Searching crystals that contain yttrium for a given band gap

Which of 12 crystals that contain yttrium has a band gap of 1.344 eV? A deviation of up to 0.200 eV is accepted. The band gap is computed with LAK in VASP 6.6.1, for one crystal after another. The calculations start from structures that had already been relaxed with PBEsol. The mean atomic mass of every candidate is already known and is listed below.

| candidate | mean atomic mass (u) |
|---|---|
| YGaInN3 (C2/m) | 52.6 |
| Y2ScInN4 (R3m) | 49.2 |
| YGa2InO6 (R3) | 43.9 |
| LaYGa2O6 (I-42m) | 46.3 |
| YMn2Si2 (I4/mmm) | 51.0 |
| La3YC (Pm-3m) | 103.5 |
| YRe2SiC (Cmcm) | 100.3 |
| YInPt2P (P4/nmm) | 125.0 |
| Y3ScGa4In4N12 (P3m1) | 50.7 |
| Y2ScAlGaN5 (Cm) | 39.0 |
| YGaO3 (I4/mcm) | 41.3 |
| CaYMg4 (P-6m2) | 37.7 |

In earlier results for crystals that contain yttrium, the mean atomic mass and the band gap mostly move in opposite directions. Candidates with a higher mean atomic mass are therefore expected to have a smaller band gap. This guides the choice.

The search begins with Y3ScGa4In4N12, which gives a band gap of 2.071 eV. This result is too high. The next candidate therefore has a higher mean atomic mass. It is YGaInN3, with a mean atomic mass of 52.6 u. Its result is 1.353 eV. This is the crystal the search was looking for. It was found after two runs.